Selecting from crystals that contain hafnium by target mean nearest-neighbour distance

Target: a mean nearest-neighbour distance of 1.8162 Å, within 0.0400 Å, among 11 crystals that contain hafnium. Each candidate is calculated in turn using LDA in GPAW.

Known values of mean atomic mass for all candidates are as follows.

```
candidate,structure,mean atomic mass (u)
HfMoC2,P-3m1,74.62
HfS2,P6_3/mmc,80.87
Hf3TiO8,P-4m2,59.28
Hf2TiWO8,Cmmm,59.72
HfPtS4,P2/m,83.64
HfSiGe2O8,Cmm2,39.99
HfTaGe2,P4/mmm,126.17
Hf4Nb,P-3m1,161.37
ZrHfC2,P-6m2,73.43
HfTe2,Pa-3,144.56
HfTi3AlN3,P-3m1,48.89
```

In crystals that contain hafnium, as earlier results show, a larger mean nearest-neighbour distance mostly accompanies a higher mean atomic mass. The search uses this as a guide.

The first candidate is Hf3TiO8, with a mean nearest-neighbour distance of 2.0120 Å. The last result is too high, so a crystal with a lower mean atomic mass comes next: HfSiGe2O8, at 39.99 u. It gives 1.8432 Å. The result is close enough to the target, and the search among crystals stops here.